Using LDA in VASP, we determine the volume per atom at which Ce (fcc) attains a pressure of -3.9 GPa, to within 0.4 GPa. We compute this quantity only at 20.449, 24.167, 25.097 and 26.026 Å³.

At 24.167 Å³, the calculation yields -2.5 GPa. So far the value is too high. The known trend that a smaller volume means a higher pressure points toward 26.026 Å³, and the run there produces -5.1 GPa. From a linear estimate, the target lies at about 25.17 Å³. The nearest setting we can use is 25.097 Å³, and it yields -4.0 GPa. The result meets the tolerance, and no further runs are needed.